Which of 10 crystals that contain nitrogen has an effective hole mass of 0.51 mₑ, within 0.07 mₑ? The effective hole mass is calculated for one candidate at a time with PBEsol in Quantum ESPRESSO 7.5. For each candidate, the band gap is already known from earlier calculations. The values follow.

| candidate | band gap (eV) |
|---|---|
| Sc2GaN3 (I4/mmm) | 0.3 |
| Li2SiN2 (I4/mmm) | 0.7 |
| ScGa5N6 (P-4m2) | 1.8 |
| Sc3AlIn3N7 (Cm) | 1.3 |
| Y2Al4GaInN8 (C2/m) | 0.8 |
| Cs2LiIrC6N6 (Fm-3m) | 5.4 |
| Si2N2O (Cmc2_1) | 5.0 |
| AlIn2N3 (Imm2) | 0.5 |
| Al2BAsN4 (Cm) | 0.7 |
| ScAlAsN (P3m1) | 0.8 |

Among crystals that contain nitrogen, those with a larger band gap mostly have a larger effective hole mass. Earlier results show this. The search uses it.

Cs2LiIrC6N6 goes first and gives 2.15 mₑ. This is above the target. A candidate with a smaller band gap is needed, and Sc3AlIn3N7 (1.3 eV) is chosen. It gives 0.73 mₑ. That is too high. The next candidate has a smaller band gap. It is Y2Al4GaInN8, at 0.8 eV, and it gives 0.51 mₑ. This crystal meets the target of 0.51 mₑ. The search stops here.